### Search among crystals that contain sulfur for a target minimum direct gap

Which of 13 crystals that contain sulfur has a minimum direct gap of 2.33 eV, within 0.10 eV? Candidates are calculated one by one, using HISS+SOC in the unnamed plane-wave code. All structures were first relaxed at the r2SCAN level. For guidance, the mean atomic mass of each candidate, already known, is tabulated below.

| candidate | structure | mean atomic mass (u) |
|---|---|---|
| ZnCd2S3 | P3m1 | 64.4 |
| Ba2HfS4 | I4/mmm | 83.1 |
| In3BiS6 | P2_1/m | 74.6 |
| Ta2S5 | C2/m | 74.6 |
| Cu2HgGeTeSeS2 | Cm | 83.9 |
| Pb3Se2S | C2/m | 135.3 |
| HgS | P6_3mc | 116.3 |
| ZnS | R3m | 48.7 |
| Cd3Se2S | C2/m | 87.9 |
| MgZn2S3 | Cmc2_1 | 41.9 |
| Cu2HgSiTeSeS2 | Cm | 78.3 |
| ZnS | P6_3mc | 48.7 |
| Ge3Se2S | C2/m | 68.0 |

The selection draws on earlier results for crystals that contain sulfur, in which a higher mean atomic mass has mostly been accompanied by a smaller minimum direct gap. We began with ZnS (P6_3mc), which gives 3.91 eV. The value exceeds the target. We therefore moved to In3BiS6, whose mean atomic mass is higher at 74.6 u, and obtained 2.38 eV. That identifies the crystal sought. The search is complete after two runs.